The density of states near the Fermi level of crystals that contain tantalum and a search for a set value

Which of 15 crystals that contain tantalum has a density of states near the Fermi level of 1.1 states/eV per atom, within 0.1 states/eV per atom? The density of states near the Fermi level is calculated with revPBE in GPAW, one candidate at a time. Before the search, the volume per atom of each candidate is known from previous calculations, as listed below.

```
candidate    structure  volume per atom (Å³)
Ta4Ge3            C2/m                18.210
TaVN              P3m1                12.366
TaW3             Fm-3m                16.695
TaMoCN            P3m1                10.641
TaMoN             P3m1                13.137
Ta2NbVC2          P3m1                13.474
Ta2VWC2           P3m1                13.065
TaAl2         fluorite                20.877
TiTaMo2        Heusler                16.581
ZrTaCN            P3m1                11.780
TaMo3            Pm-3n                16.836
TiTaCu2        Heusler                15.139
TaC        zinc blende                14.279
TiTaC2          P4/mmm                10.873
Ta2Nb            P-3m1                18.452
```

Guide for the search: in earlier results for crystals that contain tantalum, a larger volume per atom mostly came with a higher density of states near the Fermi level.

The first candidate is TaMoN, with a density of states near the Fermi level of 0.7 states/eV per atom. Below the target: the next choice is TaW3, with a larger volume per atom of 16.695 Å³, giving 0.4 states/eV per atom. The result for TaW3 moved away from the target, against the rule of thumb. So the volume per atom is not all that counts, and the search goes on. As the result was too low, TaAl2 followed, with a larger volume per atom of 20.877 Å³. It gave 1.1 states/eV per atom. This is the crystal sought. It was found after three runs.